At what pressure does the lattice parameter c of TiSiC2 (R3m) reach 16.012 Å, within 0.010 Å? Calculations with PBEsol in GPAW 26.7.0 answer the question. Runs were possible at a fixed set of values, namely 0, 3, 6 and 12 GPa.

We start at 3 GPa. The result is 15.926 Å. A known effect guides the next step: pressure usually shortens the lattice parameters. The value so far is too low. So the search moves to 0 GPa. That run gives 16.005 Å. That counts as a match for 16.012 Å. The search stops after two runs.